The task: find the strain along [001] under uniaxial stress at which the uniaxial stress of La4NiO8 (Cmmm) comes to -0.99 GPa, within 0.09 GPa. The runs use PET-OMat-S in UPET. Each run must use one of the listed settings. These are -1, -0.5, +0.5 and +1 %.

Run one is at +1 %. It yields 0.86 GPa. Our value is too high. Because more stretching needs more tensile stress, the search moves toward +0.5 %. That run gives 0.41 GPa. By a straight line through the last two points, the target lies at about -1.06 %. The run at -1 %, the nearest setting, gives -0.96 GPa. That is close enough to -0.99 GPa. The search stops after three runs.